It was to be determined at which strain along [010] under uniaxial stress the transverse strain of Sr5Sb3O12 (P-1) comes to -0.26 % within 0.05 %. Calculations were performed with MACE at the MACE-MPA-0 level. Calculations can be performed only at the following settings: -1.6, -0.8, +0.8 and +1.6 %.

The first run, at -1.6 %, gave 0.49 %. A value that is too high has been obtained up to this point. Since a crystal that is stretched in one direction usually shrinks across it, the setting -0.8 % is selected next, and the result is 0.24 %. The last two results, joined by a straight line, place the target at about +0.80 %. At +0.8 %, the nearest setting available, -0.23 % was obtained. This lies within the tolerance, and the search is ended.